# A hunt through crystals of two elements for a given transverse speed of sound

Candidate by candidate, PBEsol calculations in GPAW test 10 crystals of two elements for a transverse speed of sound within 0.06 km/s of 1.44 km/s. From earlier calculations, the mean nearest-neighbour distance of each candidate is known. The values are as follows.

```
candidate    structure  mean nearest-neighbour distance (Å)
InSb       zinc blende                                2.813
HfPt         CsCl type                                2.853
Si5Ge3            Amm2                                2.377
BaSi2           P6/mmm                                2.729
TiP          rock salt                                2.469
ZrO2          P4_2/nmc                                2.068
BaH2              Pnma                                2.630
TaSe4           P4/mcc                                2.566
FePd            P4/mmm                                2.650
SnO2              Pbcn                                2.038
```

In earlier results for crystals of two elements, candidates whose mean nearest-neighbour distance is larger mostly have a transverse speed of sound that is lower. This guides which one the search tries.

The first candidate is TaSe4, and its transverse speed of sound comes out at 2.23 km/s. To bring the value down, we try HfPt, with a mean nearest-neighbour distance of 2.853 Å, which is larger. It returns 1.40 km/s. This is the crystal the search is after, found after two runs.